Here we have 14 crystals of three elements, and we want the one whose band gap is 2.07 eV, within 0.10 eV. We'll compute band gap candidate by candidate with r2SCAN in GPAW. The atomic positions and cells were relaxed with PBEsol first.

For guidance, this is the known mean atomic mass of each candidate:

```
candidate         structure  mean atomic mass (u)
Al2NiRu              P4/mmm                  53.4
Zn4SeS3                Amm2                  54.6
Si14GeSn              P-42m                  36.5
ScHfCu2                  Pm                  87.6
TiGe2O6                C2/c                  32.1
Tl3SbO3                 R3m                 111.8
TiGeO3     cubic perovskite                  33.7
CoRuSi2              P4/mmm                  54.0
Rb2PdC2               P-3m1                  60.3
CaAu2Si2             I4/mmm                  98.0
Ag2SeS                 R-3m                  81.7
KNbO3                  P4mm                  36.0
Ag2WO4               spinel                  66.2
Li2AgSb               F-43m                  60.9
```

For crystals of three elements, a higher mean atomic mass has mostly gone with a smaller band gap in earlier results, so that's a useful guide here.

We begin with Al2NiRu and get a band gap of 0.00 eV.

This is too low. A crystal with a lower mean atomic mass is next. This is TiGe2O6, with a mean atomic mass of 32.1 u. It gives 3.68 eV.

A linear estimate from the last two runs points to a mean atomic mass of around 41.4 u. So next is Si14GeSn, at 36.5 u, and the result is 0.50 eV.

Since the result is below the target, we pick TiGeO3 with its lower mean atomic mass of 33.7 u. That gives 2.42 eV.

The value being too high, the search turns to KNbO3, which has a higher mean atomic mass (36.0 u). Its calculated value is 2.01 eV.

So this is the crystal we were looking for.